### Searching crystals that contain tantalum for a target minimum direct gap

The candidates are 13 crystals that contain tantalum, and the target is a minimum direct gap of 3.145 eV, within 0.100 eV. Calculations with PBEsol in GPAW 26.7.0 treat them one at a time. For each candidate, the formation energy is known from earlier calculations and appears in the following table.

\begin{tabular}{lrr}
\hline
candidate & structure & formation energy (eV/atom) \\
\hline
Ta2Cd2O7 & Fd-3m & -2.26 \\
Sc2TaNbO8 & Pnc2 & -3.13 \\
Ca2ScTaO6 & Fm-3m & -3.14 \\
Mg4Ta2Se9 & P-3c1 & -0.88 \\
TaBrO2 & P4/mmm & -2.13 \\
Ta3VO10 & P4mm & -2.52 \\
TaNb2AsO10 & P4mm & -2.19 \\
TaBiSb2O10 & Amm2 & -1.41 \\
TaNbO5 & Cmcm & -2.64 \\
TaAgO3 & R-3c & -2.00 \\
Ta2O5 & Cmmm & -2.85 \\
TaVO5 & P2\_1/m & -2.53 \\
TaAl3O7 & C222\_1 & -2.61 \\
\hline
\end{tabular}

Within crystals that contain tantalum, those with a higher formation energy have mostly shown a smaller minimum direct gap in earlier results, and the selection follows this rule. First, TaBiSb2O10 is calculated, giving a minimum direct gap of 1.119 eV. The next candidate, TaNbO5, has a lower formation energy of −2.64 eV/atom, chosen because the last result was too low. Its result is 1.287 eV. A value that is too low calls for a lower formation energy, so Ca2ScTaO6, whose formation energy is −3.14 eV/atom, is calculated next, giving 3.116 eV. This is the crystal sought, and the search ends.